**Searching films that contain hafnium for a given density of states near the Fermi level**

The search covers 9 films that contain hafnium. Target: a density of states near the Fermi level of 0.694 states/eV per atom, within 0.040 states/eV per atom. Each candidate is calculated in turn, with PBE in VASP 6.6.1.

Earlier calculations supply the mean nearest-neighbour distance for each candidate. The table below gives them.

```
candidate,crystal structure,film,mean nearest-neighbour distance (Å)
Hf5NbC6(010),C2/m,14.7 Å,2.236
HfTiMo2Si4(100),–,"8 Å, Hf at the surface",2.462
HfTiCN(110),P4/mmm,9.0 Å,2.146
Hf4CuAu(100),C2/m,11.4 Å,2.840
ZrHf2CN2(10-10),P-3m1,11.3 Å,2.178
ZrHfZn2(110),P4mm,4.3 Å,2.790
HfC(001),rock salt,14.0 Å,2.277
HfSi(001),Pnma,10.5 Å,2.565
HfTiN2(010),Pmmn,6.6 Å,2.128
```

For films that contain hafnium, mean nearest-neighbour distance and density of states near the Fermi level tend to rise together. Earlier results show a larger mean nearest-neighbour distance mostly paired with a higher density of states near the Fermi level. This steers the choice.

1. Candidate one is ZrHf2CN2(10-10). Result: 0.282 states/eV per atom.
2. The result falls short of the target. So the search moves to a larger mean nearest-neighbour distance, picking HfTiMo2Si4(100) (2.462 Å). The result is 0.611 states/eV per atom.
3. Linear estimate for the mean nearest-neighbour distance: about 2.534 Å. Nearest remaining candidate: HfSi(001), at 2.565 Å. Result: 0.624 states/eV per atom.
4. The value lies below the target. A candidate with a larger mean nearest-neighbour distance is needed. ZrHfZn2(110), at 2.790 Å, gives 1.241 states/eV per atom.

The target of 0.694 states/eV per atom was not reached. The results point to a mean nearest-neighbour distance between 2.565 Å and 2.790 Å for the wanted crystal. This follows from the rule that guided the search. No untried candidate has a mean nearest-neighbour distance in that window. The best result was 0.624 states/eV per atom, for HfSi(001).